Tuning the density of states near the Fermi level of TaWS4 (single layer) by share of S replaced by Te

We searched for the share of S replaced by Te that brought the density of states near the Fermi level of TaWS4 (single layer) to 0.58 states/eV per atom, to within 0.01 states/eV per atom, using LDA calculations in FLEUR MaX-R8.1. The calculations started from structures that had already been relaxed with r2SCAN. Only a fixed set of settings was available for the simulations: 0, 25, 50, 75 and 100 %.

A first calculation at 100 % yielded 0.60 states/eV per atom. An extreme setting opened the search and produced a value above the target. The next step therefore went the only way left, to 50 %, where the result was 0.53 states/eV per atom. Fitting a straight line to the last two runs gave an estimate of about 86 %. The closest available setting was 75 %, and it yielded 0.58 states/eV per atom. The value was within the tolerance of the target, which ended the search after three runs.